We look for a Debye temperature of 396.34 K, to within 7.00 K, among 8 crystals of space group Cm that contain phosphorus, calculating the candidates one by one with PET-MAD-S 1.6 in UPET.

The mean atomic mass of each candidate is already known and is listed below.

```
candidate,mean atomic mass (u)
WMoAsP3,75
Al3InSb2P2,63
Al3Ga2InP2N4,38
Al5SbAs3P3,48
Al2Ga4SbAs3P2,62
In4SbP2N,82
Al5GaAs3P3,44
Al6SbAs3P2,48
```

For crystals of space group Cm that contain phosphorus, earlier results suggest that the Debye temperature is mostly lower where the mean atomic mass is higher. We let this guide the search.

For the first candidate, Al2Ga4SbAs3P2, the calculation gives 351.15 K. The value is too low. Al5SbAs3P3 has a lower mean atomic mass, namely 48 u, so it comes next, giving 392.50 K. So this is the crystal in question, and no further candidates need to be checked.